## Searching crystals that contain silicon for a given mean nearest-neighbour distance

Exercise: which of 14 crystals that contain silicon has a mean nearest-neighbour distance of 2.3918 Å, within 0.0400 Å? The mean nearest-neighbour distance is calculated with LDA in CP2K 2026.2, one candidate at a time. The candidates, with their known mean atomic mass:

```
candidate         mean atomic mass (u)
Si3Ge2CN8 (Pm)                   25.26
TiSi (P4/nmm)                    37.98
Co4NiSi10 (Immm)                 38.35
NiSi (CsCl type)                 43.39
Si2Ge (C2/m)                     42.93
CoNiSi2P2 (R3m)                  39.29
Zr2SiGe (Pmn2_1)                 70.79
Si3GeC2N8 (Pm)                   20.93
CoSi (P6_3/mmc)                  43.51
Ni4Si3Ge (Pm)                    48.96
SiGe7 (Pmm2)                     67.06
Si5Pb3 (Amm2)                    95.25
CoNi3Si8 (Pmmm)                  38.31
Si5GeC2 (P-42m)                  29.63
```

Use the trend found earlier for crystals that contain silicon: a higher mean atomic mass mostly means a larger mean nearest-neighbour distance.

We start with CoNiSi2P2: 2.2793 Å. The result is below the target, so we move to a higher mean atomic mass and take Ni4Si3Ge, at 48.96 u. Result: 2.2503 Å. Ni4Si3Ge goes the wrong way, contrary to the rule of thumb. So mean atomic mass is not the whole story. We go on. Since the value is too low, SiGe7 follows, its mean atomic mass being higher at 67.06 u. It yields 2.3967 Å. This is the one looked for. It agrees with 2.3918 Å within the tolerance.